## Screening films that contain silicon for a target work function

We are given 9 films that contain silicon and wish to find one whose work function lies within 0.050 eV of 4.509 eV. The work function is computed for a single candidate at a time, with PBEsol in VASP 6.6.1.

For each candidate the mean nearest-neighbour distance has been calculated before, and the values are listed in the table.

```
candidate        crystal structure                     film  mean nearest-neighbour distance (Å)
NiPdSi(10-10)                P-62m                    5.3 Å                                2.312
CoNi3Si2(010)               P2_1/m                    3.7 Å                                2.310
TaWSi4(100)                   Cmmm                    6.9 Å                                2.567
Ir3SiGe2(001)                    –   9 Å, Si at the surface                                2.414
NdNi2Si2(100)               I4/mmm                    4.0 Å                                2.346
Ba2Si3Ge(010)                 Imm2                    7.1 Å                                2.667
SrSi2(11-20)                     –  10 Å, Sr at the surface                                2.666
Zn2GaNi4Si(110)                  –   8 Å, Si at the surface                                2.413
W2Si3Ge(010)                  Amm2                    6.9 Å                                2.533
```

For films that contain silicon, earlier results indicate that the work function is mostly smaller where the mean nearest-neighbour distance is larger. We let this steer the search.

Starting with Zn2GaNi4Si(110), the calculation gives 4.869 eV.

Too high, so a larger mean nearest-neighbour distance is wanted. We take W2Si3Ge(010) (2.533 Å), which yields 4.407 eV.

The result is below the target. The next candidate should have a smaller mean nearest-neighbour distance, and Ir3SiGe2(001), at 2.414 Å, gives 4.800 eV.

The search closes without a result. Both the rule used to choose candidates and the values computed so far point to a mean nearest-neighbour distance in the interval from 2.414 Å to 2.533 Å, and no candidate left untested lies in it. Of the crystals examined, W2Si3Ge(010) came closest, at 4.407 eV.